This search looks for the thickness of a film with (010) faces at which the mean nearest-neighbour distance of Ta2VCN2 (Amm2) equals 1.940 Å within 0.003 Å. Each run is an LDA calculation in VASP. Only the following settings can be used for a run: 4.5, 8.9, 13.4 and 17.8 Å.

My first run is at 17.8 Å and gives 1.964 Å.

Because the first run, at the end of the range, gave a value that was too high, I could only move in one direction. I chose 8.9 Å and obtained 1.941 Å.

This meets the target: 8.9 Å gives 1.941 Å. I needed two runs.